Selection of a crystal with a target mean nearest-neighbour distance from crystals of space group Cmcm

A mean nearest-neighbour distance of 1.971 Å, within 0.050 Å, is the target of this search among 13 crystals of space group Cmcm. For each candidate, the mean nearest-neighbour distance is obtained from a separate PET-OMat-S calculation in UPET. The following table gives the known mean atomic mass of every candidate.

```
candidate,mean atomic mass (u)
MnFe2Co,56
Au2Pd,167
MgSeO4,28
V2B3,27
AuTe2Cl,122
Co2NiSi6,38
MgCrO4,23
MgGeO3,29
CsFe2Se3,80
EuSi6,46
Gd3RuO7,62
LiH2ClO,12
GdGa,113
```

In earlier results for crystals of space group Cmcm, the mean nearest-neighbour distance is mostly larger when the mean atomic mass is higher. The selection of candidates is based on this.

A first calculation is made for Gd3RuO7, yielding 2.103 Å. The last result exceeds the target. A candidate with a lower mean atomic mass is therefore calculated: EuSi6 (46 u), which yields 2.489 Å. Contrary to expectation, EuSi6 gives a value further from the target. This indicates that the mean atomic mass is not all that counts, and further candidates are considered. A lower mean atomic mass is sought in the next candidate because the last result lies above the target. This leads to LiH2ClO, with 12 u, which gives 1.440 Å. From the last two results, a linear estimate points to a mean atomic mass of roughly 29 u. Among those left, MgGeO3 is closest with 29 u. It returns 1.956 Å. The search ends here, since this crystal reaches the target of 1.971 Å within the tolerance after four runs.